Here's the question. At what pressure does the lattice parameter a of CaTiO3 (cubic perovskite) reach 3.7947 Å, within 0.0020 Å? We answer it with LDA calculations in VASP 6.6.1. We can't pick any setting we like. We can run at 0, 1.5, 3 and 6 GPa, and only there.

The first run is at 1.5 GPa, and it gives 3.8032 Å. Our value is too high. Because pressure usually shortens the lattice parameters, the next step is 3 GPa. It gives 3.7944 Å. This one is within the tolerance. So we are finished. It took two runs.